Finding the biaxial strain in the (100) plane that gives SnSiO4 (P2) the right density

To settle which biaxial strain in the (100) plane yields a density of 3.81 g/cm³ for SnSiO4 (P2), within 0.01 g/cm³, a series of MACE-MPA-0 calculations was run in MACE. Because runs can only be performed at -2.4, -1.2, 0, +1.2 and +2.4 %, the question comes down to choosing among these settings.

To begin with, a run at −1.2 % gives 4.01 g/cm³. So far the result is too high. Physics offers a guide here: stretching a crystal usually lowers its density. Following that hint, the next run uses +1.2 % and yields 3.88 g/cm³.

A linear estimate from the last two runs points to roughly +2.5 %, so the next run uses the nearest available setting, +2.4 %, and yields 3.81 g/cm³. The result sits close enough to the target to count as a hit, and the search finishes after three runs.

Here is the full set of runs, in the order in which they were performed.

| strain (%) | density (g/cm³) |
|---|---|
| −1.2 | 4.01 |
| 1.2 | 3.88 |
| 2.4 | 3.81 |